**Finding the share of Rb replaced by Cs that gave RbBr (rock salt) a set Debye temperature**

Calculations with PBEsol in VASP were used to find the share of Rb replaced by Cs that brought the Debye temperature of RbBr (rock salt) to 113.1 K, within 1.0 K. The runs were limited to 0, 25, 50, 75 and 100 %. No other settings were possible.

First run at 50 %: 123.4 K.

Since the value was too high and one run gave no direction, the next run was placed at 100 %. Result: 113.8 K. This result was close enough to the target of 113.1 K, within the tolerance, and the search was finished.